# Search over strain along [001] under uniaxial stress for a wanted minimum direct gap of SiGeO4 (P2_1/c)

For SiGeO4 (P2_1/c), the strain along [001] under uniaxial stress was sought at which the minimum direct gap equals 2.97 eV, within 0.01 eV. The answer was obtained from PBEsol calculations in GPAW. Only -1.5, -0.75, 0, +0.75 and +1.5 % are available as settings for these runs.

At −1.5 %, the first run gave 3.06 eV. Since the first run already used an extreme setting and its value came out too high, the search could only continue in one direction. The next run was made at −0.75 %, which gave 3.01 eV. A linear estimate from the last two runs puts the target at about −0.15 %, so the nearest setting available, 0 %, was used next. It gave 2.97 eV. This agrees with the target of 2.97 eV within the tolerance. In total, three runs were made.